Here we have 14 crystals of space group R-3m that contain copper, and we look for one with a degree of spin polarisation near the Fermi level of 46 %, within 4 %. The degree of spin polarisation near the Fermi level is calculated for one candidate at a time with PBEsol in VASP 6.6.1. Here is the mean nearest-neighbour distance for each candidate, as found in earlier calculations:

```
candidate   mean nearest-neighbour distance (Å)
CoCu4Ag                                    2.37
CoNi2Cu2                                   2.45
CoNiCu2                                    2.47
MgCuO2                                     2.10
CoCu4Pt                                    2.35
TlCuF4                                     2.09
Ga2CuPt4Re                                 2.56
NiCu3                                      2.48
Mg3Cu2O5                                   2.10
Ti4FeCuIr2                                 2.60
CoCu4                                      2.50
Al2CoCu3                                   2.36
NiCu                                       2.47
ZnCuO2                                     2.12
```

We can use a trend seen in earlier results for crystals of space group R-3m that contain copper. Those with a larger mean nearest-neighbour distance mostly have a lower degree of spin polarisation near the Fermi level, which tells us where to look.

Our first candidate, TlCuF4, gives 78 %.

The value is above the target. We move to a larger mean nearest-neighbour distance and pick CoCu4Pt, with 2.35 Å, which gives 59 %.

If we draw a straight line through the last two results, the target falls at a mean nearest-neighbour distance of about 2.53 Å. The closest remaining candidate is CoCu4 (2.50 Å), which gives 44 %.

So this is the crystal we were looking for, and the search stops here after three runs.